Biaxial strain in the (001) plane as a control on the in-plane stress of Sc2Si2O7 (C2/m)

At which biaxial strain in the (001) plane does the in-plane stress of Sc2Si2O7 (C2/m) come to -5.3 GPa, within 0.5 GPa? Calculations with rigid-ion Morse in LAMMPS 22 Jul 2025 are used to answer this. The available settings were limited to -2, -1, +1 and +2 %.

With the setting at +2 %, the first result is 4.3 GPa. With the value too high, the choice of the next setting follows from the fact that more stretching needs more tensile stress. It is -1 %, with a result of -2.5 GPa.

A straight line through the last two runs reaches the target at about -2.2 %. The nearest available setting is -2 %, which gives -5.1 GPa. Here the target of -5.3 GPa is met within the tolerance, after three runs in total.